Goal: a change in volume per atom of 5.11 %, to within 0.30 %. The candidates are 12 point defects in crystals that contain nitrogen. TPSS calculations in VASP are run for one at a time. Each candidate has a known distance to the site's neighbours. These values come from earlier calculations and are listed below.

| candidate | crystal structure | defect | mean distance to neighbours (Å) |
|---|---|---|---|
| NbN | NiAs type | 25% F | 2.56 |
| Ta2AlMoN2 | P4mm | S-doped, cell of 24 atoms | 2.43 |
| Al2GaP2N | P3m1 | Hg-doped, cell of 24 atoms | 2.48 |
| TaNb2N3 | P-6m2 | 16.7% O | 2.31 |
| Ta3Mo3N4 | P4mm | 25% P | 2.62 |
| Ti4C3N | R-3m | Cl-doped, cell of 32 atoms | 2.38 |
| Zr2InN | P6_3/mmc | 25% P | 2.51 |
| Ga2InN3 | Cmc2_1 | 12.5% Si | 1.80 |
| Ti4CN | I-4m2 | O-doped, cell of 30 atoms | 2.11 |
| InBSbN | P3m1 | Be-doped, cell of 36 atoms | 1.63 |
| Al5Ga3N8 | P3m1 | 16.7% Pb | 2.32 |
| W2MoN3 | Amm2 | 16.7% P, +1% biaxial strain in the (001) plane | 2.32 |

The choice is guided by earlier results. In point defects in crystals that contain nitrogen, a larger distance to the site's neighbours mostly comes with a larger change in volume per atom. The first candidate is Ga2InN3 with 12.5% Si. Its change in volume per atom comes out at -0.90 %. The value is below the target. Next is Al5Ga3N8 with 16.7% Pb, with a larger distance to the site's neighbours of 2.32 Å. It gives 3.86 %. The linear estimate is a distance to the site's neighbours of about 2.46 Å. Nearest among the rest is Hg-doped Al2GaP2N, with 2.48 Å. Its result is 2.10 %. Hg-doped Al2GaP2N did not follow the trend. Its result lies further from the target. Clearly distance to the site's neighbours is only part of the picture. The search goes on. To bring the value up, we take Ta3Mo3N4 with 25% P, a crystal with a larger distance to the site's neighbours of 2.62 Å. The result is 10.67 %. A straight line through the last two results puts the target at a distance to the site's neighbours of about 2.53 Å. Of those left, Zr2InN with 25% P comes nearest, at 2.51 Å. It gives 5.15 %. The result matches 5.11 % within the tolerance. The search among the crystals stops here.